Search for HfSiC2 (P-4m2): at what biaxial strain in the (001) plane is the volume per atom equal to 12.83 Å³, within 0.03 Å³? Each run is an r2SCAN calculation in GPAW 26.7.0. Runs are available only at -2, -1, 0, +1 and +2 %.

First run: 0 %, giving 13.12 Å³.

So far the value is too high. The search moves to -2 % because stretching a crystal usually gives it more volume. Result: 12.81 Å³. This meets the target of 12.83 Å³. No further runs.